To find a crystal among 12 crystals that contain lutetium with a density of 6.761 g/cm³ to within 0.200 g/cm³, sequential LDA calculations were carried out in GPAW 26.7.0.

The table below gives the known mean atomic mass of each candidate.

\begin{tabular}{lrr}
\hline
candidate & structure & mean atomic mass (u) \\
\hline
LuZn & CsCl type & 120.2 \\
LuAu2 & I4/mmm & 189.6 \\
LuS & rock salt & 103.5 \\
LuBS3 & R-3c & 56.4 \\
RbLuO2 & R-3m & 73.1 \\
LuIn3 & Cu3Au type & 129.9 \\
LuOF & R-3m & 70.0 \\
LuPdSb & half-Heusler & 134.4 \\
RbLuS2 & R-3m & 81.1 \\
LuB2C2 & P4/mbm & 44.1 \\
LuMg3Sc2 & P-3m1 & 56.3 \\
RbLuSe2 & R-3m & 104.6 \\
\hline
\end{tabular}

Previous results on crystals that contain lutetium showed the mean atomic mass and the density mostly rising together, those with a higher mean atomic mass having a higher density. This guided the search.

The first candidate was LuZn, with a calculated density of 10.352 g/cm³.

As the result was too high, RbLuO2 followed, with a lower mean atomic mass of 73.1 u. It gave 6.893 g/cm³.

The search among crystals ended here, as this candidate matched the target within the tolerance.